# Finding the strain along [100] under uniaxial stress that gives TiVSi2Ge2 (F222) a target mean nearest-neighbour distance

A mean nearest-neighbour distance of 2.5347 Å, within 0.0004 Å, is targeted for TiVSi2Ge2 (F222) by varying the strain along [100] under uniaxial stress. All runs were made in UPET with PET-OMAD-S. Apart from -1.6, -0.8, 0, +0.8 and +1.6 %, no settings are accessible to the runs.

At -0.8 %, a value of 2.5303 Å is obtained.

The value so far is too low. Since stretching a crystal usually moves its atoms apart, the next run uses 0 %, which gives 2.5324 Å.

A straight line through the last two runs reaches the target at about +0.88 %. The nearest available setting is +0.8 %, which gives 2.5347 Å.

The result is close enough to the target of 2.5347 Å, and three runs were needed in total.